Among 12 films with (100) faces, one with a surface energy of 0.69 J/m², within 0.10 J/m², is sought. Candidates are calculated one at a time with PET-MAD-S 1.6+D3(BJ) in UPET. The table below lists the mean nearest-neighbour distance of every candidate, taken from earlier calculations.

| candidate | crystal structure | film | mean nearest-neighbour distance (Å) |
|---|---|---|---|
| Sc2InN3(100) | P2_1/m | 11.1 Å | 2.156 |
| GaB2As3(100) | Imm2 | 3.6 Å | 2.060 |
| YScN2(100) | P4/nmm | 8.4 Å | 2.192 |
| In5SbAs4(100) | I-4m2 | 4.4 Å | 2.612 |
| Cd2SeS(100) | Pmn2_1 | 8.6 Å | 2.513 |
| GeSnO4(100) | Cmmm | 6.5 Å | 1.884 |
| MgHg2Te2S(100) | Imm2 | 6.7 Å | 2.624 |
| Ga2InSb3(100) | Imm2 | 8.8 Å | 2.666 |
| CaLi2SiO4(100) | I-42m | 7.6 Å | 1.781 |
| Mg2SiSnN4(100) | I-4 | 7.1 Å | 1.848 |
| LaVO4(100) | I4_1/amd | 7.5 Å | 1.815 |
| AlGaO3(100) | C2/m | 11.8 Å | 1.836 |

The choice is guided by earlier results for films with (100) faces, in which the surface energy is mostly lower where the mean nearest-neighbour distance is larger.

The first candidate is Sc2InN3(100), with a surface energy of 3.01 J/m². Too high. Moving to a larger mean nearest-neighbour distance, the next candidate is Ga2InSb3(100) (2.666 Å), which gives 0.63 J/m². This crystal matches the target, and the search ends here.